### In2Ag3Sn2 (I4mm): finding the biaxial strain in the (001) plane that gives the wanted volume per atom

We calculate the volume per atom of In2Ag3Sn2 (I4mm) with PBEsol in VASP 6.6.1 at several values of the biaxial strain in the (001) plane, and stop when it reaches 21.48 Å³ within 0.01 Å³. At present the workflow accepts just the settings -1, 0, +1 and +2 %.

Our first run uses 0 % and returns 21.46 Å³. The result so far is too low. Since stretching a crystal usually gives it more volume, the search moves to +2 %, which gives 21.59 Å³.

We now know the target lies between 0 % and +2 %. A run at +1 %, in between, gives 21.52 Å³. The target of 21.48 Å³ lies between the results for 0 % and +1 %, two neighbouring settings, but neither result falls within the tolerance. The closest is 0 %, with 21.46 Å³. A straight line between the two results reaches the target at about +0.3 %.